Tuning the volume per atom of V3Si (Pm-3n) through the biaxial strain in the (001) plane

The question here is which biaxial strain in the (001) plane brings the volume per atom of V3Si (Pm-3n) to 13.227 Å³ within 0.020 Å³. It is answered with PET-OMat-S calculations in UPET. The choice is limited to 0, +1, +2 and +3 %, because runs were possible only at these settings.

A first run at 0 % results in 12.992 Å³.

Up to this point the value was too low. It is known that stretching a crystal usually gives it more volume, so the search moved to +2 % and obtained 13.216 Å³.

The difference from the target is within the tolerance, and the search was complete after two runs.